Which of 11 crystals with the half-Heusler structure has a maximum zone-centre phonon frequency without LO shift of 272 cm⁻¹, to within 6 cm⁻¹? To answer this, the maximum zone-centre phonon frequency without LO shift is calculated for individual candidates in turn, using SevenNet-l3i5 in SevenNet. For each candidate, the mean nearest-neighbour distance is already known from previous calculations and is listed below.

```
candidate  mean nearest-neighbour distance (Å)
AlCoCu                                  2.4000
NiPtSi                                  2.3971
ZnAlAu                                  2.6393
MnPdSb                                  2.7050
HfPtSi                                  2.6409
PtIrSi                                  2.4681
MnNiSb                                  2.5519
MnPtSb                                  2.6989
ZnPtSi                                  2.5469
TiAlCo                                  2.5412
ScNiBi                                  2.7078
```

The selection relies on a trend seen in earlier results for crystals with the half-Heusler structure: those with a larger mean nearest-neighbour distance mostly have a lower maximum zone-centre phonon frequency without LO shift. A first calculation, for ZnPtSi, gives 185 cm⁻¹. Since the result falls short of the target, the next candidate should have a smaller mean nearest-neighbour distance. This is NiPtSi (2.3971 Å), which gives 270 cm⁻¹. The search is therefore complete, with this crystal as the result after two runs.